A crystal with a chosen Debye temperature among crystals of three elements

Which of 11 crystals of three elements has a Debye temperature of 255.14 K, within 10.00 K? Runs with PET-OMat-S in UPET 0.3.1 test one candidate at a time.

Known values of mean nearest-neighbour distance from earlier calculations are given in the table for each candidate.

```
candidate	mean nearest-neighbour distance (Å)
Nb4CrN5 (I4/mmm)	2.15
Hf2VN3 (P2_1/m)	2.18
MgNi3C (Pm-3m)	2.06
Fe9Pt2Ge (Cmmm)	2.59
Zn3Al5Au4 (P-42m)	2.61
Ta3MoC4 (Pm-3m)	2.23
CuIrMo2 (Pmm2)	2.70
SrRhGe3 (I4mm)	2.63
Al2PN (R3m)	2.04
Hf8AlGe3 (P422)	2.77
Ca3SeS2 (P-6m2)	2.88
```

Among crystals of three elements, a larger mean nearest-neighbour distance mostly goes with a lower Debye temperature, according to earlier results. We use this to choose the next candidate.

First candidate: Hf2VN3. Its Debye temperature comes out at 510.28 K.

Too high. So the next candidate has a larger mean nearest-neighbour distance. This is SrRhGe3, at 2.63 Å. Result: 249.03 K.

This crystal meets the target. The search is complete.